# Searching crystals of space group R-3m for a target maximum zone-centre phonon frequency without LO shift

This part of the data set looks for a crystal among 10 crystals of space group R-3m whose maximum zone-centre phonon frequency without LO shift is 368.70 cm⁻¹, to within 30.00 cm⁻¹. Candidates are calculated one after the other with PBE+D3(BJ) in the unnamed code. The following table lists the candidates together with their bulk modulus, which earlier calculations had already provided.

```
candidate,bulk modulus (GPa)
Sb2Se3,40
ZnCl2,24
V2Mo2O11,57
Nb2Mo2O11,48
Bi3SbS6,37
GaS,34
CdPbI4,15
ZnPbI4,16
Bi3SbSe6,39
MgCl2,22
```

Earlier results for crystals of space group R-3m show that those with a higher bulk modulus mostly have a higher maximum zone-centre phonon frequency without LO shift, and this guided the choice of candidates.

A first calculation, for ZnPbI4, returns 153.01 cm⁻¹. Since the value lies below the target, the search moves to a higher bulk modulus and takes ZnCl2 (24 GPa), which yields 252.11 cm⁻¹. A linear estimate from the last two results suggests a bulk modulus of about 33 GPa. Among the crystals not yet calculated, GaS is the closest, at 34 GPa, and its result is 357.33 cm⁻¹. This crystal is the one that was looked for, and the search stopped here.